Mean nearest-neighbour distance of Al2GaCu2 (P3m1) as a function of pressure

The aim is to find the pressure at which Al2GaCu2 (P3m1) has a mean nearest-neighbour distance of 2.4133 Å, within 0.0030 Å. The mean nearest-neighbour distance is calculated with PBEsol in VASP 6.6.1. Calculations are available only at 0, 2, 4, 6 and 8 GPa.

A first calculation at 0 GPa gives 2.4559 Å. Given that pressure usually brings the atoms closer together and that the present value is too high, the next run uses 2 GPa. Its result is 2.4401 Å. A straight line through the two latest runs meets the target at roughly 5.4 GPa. The next run is therefore at 6 GPa, the nearest available setting, giving 2.4135 Å. With this result inside the tolerance, the search is complete after three runs.